### Setting the biaxial strain in the (0001) plane to reach a chosen volume per atom in GaInP2 (R3m)

At which biaxial strain in the (0001) plane does the volume per atom of GaInP2 (R3m) come to 24.332 Å³? We accept results within 0.070 Å³. The calculations use MACE-MPA-0 in MACE. Only the following settings are possible for the runs: -1.5, 0, +1.5 and +3 %.

At 0 %, the first run gives 23.882 Å³. The value so far is too low. We know that stretching a crystal usually gives it more volume. So the next run used +3 %. It gave 24.878 Å³. From the last two runs, a straight line puts the target near +1.4 %. We use +1.5 %, which is nearest. This gives 24.372 Å³. So the target of 24.332 Å³ is met within the tolerance. It took three runs.